### Searching crystals of the CsCl type for a target Young's modulus

The task is to find a crystal with a Young's modulus of 78.17 GPa, within 9.00 GPa, among 12 crystals of the CsCl type. Calculations run one by one with LDA in SIESTA 5.4.2. The mean nearest-neighbour distance of each candidate is known from earlier calculations. The table below lists them.

| candidate | mean nearest-neighbour distance (Å) |
|---|---|
| TiZn | 2.639 |
| AuSn | 2.992 |
| ZnRh | 2.551 |
| ZnIr | 2.572 |
| PtSn | 2.862 |
| YRh | 2.907 |
| TaNb | 2.816 |
| ScRh | 2.735 |
| LiAu | 2.618 |
| AlIr | 2.574 |
| NbW | 2.762 |
| YZn | 2.991 |

For crystals of the CsCl type, earlier results link mean nearest-neighbour distance and Young's modulus. A larger mean nearest-neighbour distance mostly means a lower Young's modulus. The next candidate is chosen on that basis.

Starting candidate: TiZn, with 143.13 GPa. The value is too high, so the search moves to a larger mean nearest-neighbour distance. NbW has 2.762 Å, and its result is 247.93 GPa. The rule of thumb fails for NbW. Other factors besides the mean nearest-neighbour distance matter. The search continues. Since the value exceeds the target, a crystal with a larger mean nearest-neighbour distance is chosen next. This is AuSn, at 2.992 Å, which gives 36.24 GPa. Linear estimate: mean nearest-neighbour distance about 2.946 Å. Closest left: YRh, at 2.907 Å. Value: 108.61 GPa. The two latest results on a straight line point to a mean nearest-neighbour distance near 2.943 Å. Of the remaining crystals, YZn is closest, with 2.991 Å. It gives 76.80 GPa. The target was 78.17 GPa. This crystal meets it. No further candidates are needed.